Pressure needed for a chosen volume per atom in TaVS5 (I4mm)

This search finds the pressure for which the volume per atom of TaVS5 (I4mm) equals 31.0 Å³ within 0.1 Å³. Calculations: PBE, VASP 6.6.1. Calculations exist for 0, 0.5, 1 and 1.5 GPa and for no other settings.

The first run, at 0 GPa, gives 31.9 Å³. Because pressure lowers the volume per atom, a result that is too high calls for a move toward 0.5 GPa. That run gives 31.6 Å³.

A straight line through the last two points gives about 1.50 GPa. The nearest available setting is 1.5 GPa. It yields 31.0 Å³. That is close enough to 31.0 Å³. The search stops after three runs.